Finding the strain along [1-100] under uniaxial stress that gave BN (P6_3/mmc) a set density

Calculations with LDA in CP2K 2026.2 were used to find the strain along [1-100] under uniaxial stress that brought the density of BN (P6_3/mmc) to 2.375 g/cm³, within 0.004 g/cm³. Runs were possible only at -1.5, 0, +1.5 and +3 %.

First run at +3 %: 2.288 g/cm³. So far the result was too low. It is known that stretching a crystal usually lowers its density. On that basis +1.5 % was chosen next. It gave 2.316 g/cm³. A straight line through the last two runs reached the target at about -1.7 %. The nearest available setting was -1.5 %, which gave 2.376 g/cm³. The search ended here, since the result was inside the tolerance. Total: three runs.